The task is to find the thickness of a film with (010) faces at which MoSi2C3 (Imm2) has a work function of 5.29 eV, to within 0.01 eV. Calculations with PBE, run in VASP, are used for this. All calculations used structures previously relaxed with PBEsol. Only the settings 4.8, 9.6, 14.4 and 19.2 Å can be computed.

The search starts at 9.6 Å. The result there is 5.16 eV. The result falls short of the target, but from one run alone the direction of change is unknown. A second run at 14.4 Å gives 5.15 eV. That step increased the distance to the target. A run on the opposite side, at 4.8 Å, gives 5.29 eV. The result lies within the tolerance of the target value, and the search stops after three runs.